The question: which of 11 crystals that contain niobium has a Debye temperature of 298.2 K, within 9.0 K? We calculate the Debye temperature with PET-MAD-S 1.6 in UPET, one candidate at a time.

Earlier calculations give us the mean nearest-neighbour distance of every candidate, listed below.

| candidate | structure | mean nearest-neighbour distance (Å) |
|---|---|---|
| Sc2TaNbN4 | P-6m2 | 2.2035 |
| Nb3W3C5 | Cm | 2.1539 |
| TaNbW2S5O3 | Cm | 2.1656 |
| Li3NbS4 | P-43m | 2.3757 |
| Nb2W3 | I4/mmm | 2.7729 |
| Nb5MoAs3C3 | P3m1 | 2.3391 |
| Ta2Nb2MoC5 | R-3m | 2.2188 |
| Nb4Cu3 | P6/mmm | 2.5791 |
| NbMo4 | Fmmm | 2.7192 |
| HfTa2Nb4N7 | Cm | 2.1747 |
| Ta2NbWO8 | P2/m | 1.9960 |

For crystals that contain niobium, earlier results suggest a simple rule: a larger mean nearest-neighbour distance mostly means a lower Debye temperature. We follow it here. Starting with Nb3W3C5, we get 504.0 K. Above the target, so we choose Nb4Cu3, whose mean nearest-neighbour distance of 2.5791 Å is larger, and obtain 372.5 K. That is too high, so next we take a crystal with a larger mean nearest-neighbour distance: NbMo4, whose mean nearest-neighbour distance is 2.7192 Å. It gives 391.1 K. The rule of thumb fails for NbMo4, whose result moves away from the target. The mean nearest-neighbour distance is not everything, so the search goes on. Since the result is above the target, we pick Nb2W3, with a larger mean nearest-neighbour distance of 2.7729 Å. Result: 300.5 K. This is the crystal we were looking for, found after four runs.